Screening crystals that contain aluminium by mean nearest-neighbour distance

Task: among 12 crystals that contain aluminium, find one with a mean nearest-neighbour distance of 2.640 Å to within 0.030 Å. Candidates are calculated one after another with optB88-vdW in CP2K. The candidates with their known mean atomic mass:

| candidate | mean atomic mass (u) |
|---|---|
| Al6CuRu2 (C2/m) | 47.5 |
| Al2Ag2SeS3 (C2) | 55.6 |
| TiNbAlC (P6_3mc) | 44.9 |
| GaAlP2 (P-4m2) | 39.7 |
| Al2Ru (Cmcm) | 51.7 |
| AlGaS3 (Imma) | 38.6 |
| AlTc2 (I4/mmm) | 73.7 |
| AlGaBi2 (P3m1) | 128.7 |
| Al2GaP3 (I-4m2) | 36.1 |
| ScAlN2 (P3m1) | 25.0 |
| GaAlN2 (R3m) | 31.2 |
| AlGa4As5 (Imm2) | 68.0 |

The choice is guided by earlier results for crystals that contain aluminium, where a higher mean atomic mass mostly came with a larger mean nearest-neighbour distance. Run 1 is Al2Ag2SeS3, and the mean nearest-neighbour distance comes out as 2.365 Å. Too low, so we chose AlTc2, with a higher mean atomic mass of 73.7 u. It gives 2.639 Å. This one fits 2.640 Å within the tolerance, so the search ends here after two runs.